This search looks for the thickness of a film with (10-10) faces that brings the ionisation energy of BeO (wurtzite) to 6.949 eV within 0.009 eV, using Quantum ESPRESSO with PBEsol. Calculations are possible at 4.7, 9.3, 14 and 18.7 Å, and at no other settings.

Running at 9.3 Å first, we obtain 7.108 eV.

That is too high, and one run does not tell us which way to go, so we try 18.7 Å next. It gives 7.131 eV.

Since the value moved away from the target, we switch direction and calculate at 4.7 Å, which gives 6.954 eV.

That is close enough to 6.949 eV, and the search ends after three runs.